I looked for a crystal among 10 crystals of three elements whose formation energy is 0.41 eV/atom, allowing 0.10 eV/atom either way, using r2SCAN in VASP on one candidate at a time.

I list the mean nearest-neighbour distance of each candidate here, as known from earlier calculations.

```
candidate	structure	mean nearest-neighbour distance (Å)
Zn7CdO8	P3m1	1.9838
TiWGe	R3m	2.7568
Cu2SnSb	Cmmm	2.9257
MnAlCo2	Pm-3m	2.4602
HfV3O8	C2/m	1.9302
AlPO4	I-4	1.5586
HfTiSe4	P2_1	2.5824
BaAgF6	R-3m	2.0880
Ca2TeSe	R3m	2.9028
Al2In3P5	R3m	2.4476
```

Earlier results for crystals of three elements show that those with a larger mean nearest-neighbour distance mostly have a higher formation energy. I use this to guide the choice.

1. For HfTiSe4, the first candidate, I get -1.25 eV/atom.
2. Too low, so I move to a larger mean nearest-neighbour distance and pick Cu2SnSb (2.9257 Å). The result is 0.34 eV/atom.

So this is the one, found after two runs.